We seek, among 10 crystals of space group Cm, a crystal whose maximum zone-centre phonon frequency without LO shift is 758.0 cm⁻¹, to within 10.0 cm⁻¹. Candidates are calculated one after another with MACE-MPA-0 in MACE. Previous calculations supply the mean nearest-neighbour distance for all candidates. They are listed below.

```
candidate    mean nearest-neighbour distance (Å)
Ru8Si7Ge                                   2.461
Mg3PbTe2Se2                                2.706
Zr2HfTi3N6                                 2.176
Hf3Nb3C5                                   2.178
Al4SbAsP2                                  2.423
B4SbAsP2                                   2.028
Ga4SbAsP2                                  2.429
YAl4Ga3N8                                  1.932
Ba3SrBr4O2                                 2.782
Ta2Nb4C3                                   2.191
```

Among crystals of space group Cm, a larger mean nearest-neighbour distance has in earlier results mostly gone together with a lower maximum zone-centre phonon frequency without LO shift. The search draws on this tendency. Starting with B4SbAsP2, we obtain 571.0 cm⁻¹. Too low a result points to a crystal with a smaller mean nearest-neighbour distance. The choice is YAl4Ga3N8, with 1.932 Å. It yields 757.4 cm⁻¹. This value is close enough to the target of 758.0 cm⁻¹. The search among the crystals ends here.